Among 13 crystals that contain oxygen, we look for a volume per atom of 11.46 Å³, allowing 0.60 Å³. Candidates are calculated one after another with PBE in VASP. Each candidate's mean atomic mass is already available, as shown below.

\begin{tabular}{lr}
\hline
candidate & mean atomic mass (u) \\
\hline
Zn4SeO3 (P3m1) & 48.6 \\
La2O (P4/mmm) & 97.9 \\
Cd4Te3O (P4mm) & 106.1 \\
FeIrO (P-6m2) & 88.0 \\
Na3AlO3 (P6mm) & 20.6 \\
AgO3 (Cu3Au type) & 39.0 \\
Li3O2 (Pn-3m) & 10.6 \\
CrO2 (P6/mmm) & 28.0 \\
Pb3O (Fm-3m) & 159.4 \\
Sr3Ti2O3 (P-62m) & 50.8 \\
HfIn4SiO6 (C2) & 63.5 \\
GaO4 (Pm-3m) & 26.7 \\
SrFeO4 (P-6m2) & 34.6 \\
\hline
\end{tabular}

We are guided by a trend from earlier results for crystals that contain oxygen: a higher mean atomic mass mostly comes with a larger volume per atom.

FeIrO comes first, and its volume per atom is 12.45 Å³.

The result is above the target. Next is HfIn4SiO6, with a lower mean atomic mass of 63.5 u, giving 15.64 Å³.

The result for HfIn4SiO6 breaks the rule of thumb, a reminder that the mean atomic mass is not the only factor. The search continues. To bring the value down, the search moves to a lower mean atomic mass and takes SrFeO4 (34.6 u), which gives 11.74 Å³.

This crystal is the one we were looking for, and the search ends here after three runs.